**Dependence of the density of states near the Fermi level of TiAg (P4/nmm) on strain along [001] under uniaxial stress**

This experiment determines, with LDA in the unnamed code, the strain along [001] under uniaxial stress at which TiAg (P4/nmm) has a density of states near the Fermi level within 0.006 states/eV per atom of 0.553 states/eV per atom. The available settings are limited to -1.5, -0.75, 0, +0.75 and +1.5 %, and each run uses one of these.

Starting at 0 %, the calculation yields 0.480 states/eV per atom. This is too low. As the direction is not yet known, a second run is made at +1.5 %, giving 0.551 states/eV per atom. With this result inside the tolerance, the search is concluded.